The task is to find which of 12 crystals that contain phosphorus has a density of 4.384 g/cm³, within 0.200 g/cm³. The density is calculated for one candidate at a time with PBEsol in Quantum ESPRESSO. The table below gives the known mean atomic mass of every candidate.

| candidate | mean atomic mass (u) |
|---|---|
| Au6AsPS6 (R3) | 105.7 |
| Li3P (Fm-3m) | 12.9 |
| In4SbAs2P (Pmm2) | 95.2 |
| In5SbP4 (I-4m2) | 82.0 |
| Al3Ga4As6P (R3m) | 60.0 |
| Hg2P3Cl (C2/c) | 88.3 |
| Li4Si2PN3 (Amm2) | 15.7 |
| Ga2In4Sb3P3 (Cm) | 88.1 |
| Al5P4N (Imm2) | 27.3 |
| CaMg2BiP (P3m1) | 65.7 |
| Al3InPN3 (Pm) | 33.6 |
| Ga4SbP3 (P-43m) | 61.7 |

The selection relies on a trend seen in earlier results for crystals that contain phosphorus: a higher mean atomic mass mostly accompanies a higher density.

Li3P is calculated first. Its density is 1.680 g/cm³. The result is too low. The next candidate therefore has a higher mean atomic mass: Al3Ga4As6P, at 60.0 u, which gives 4.445 g/cm³. The value is within the tolerance of the target, so this is the crystal that was looked for, and two runs were needed.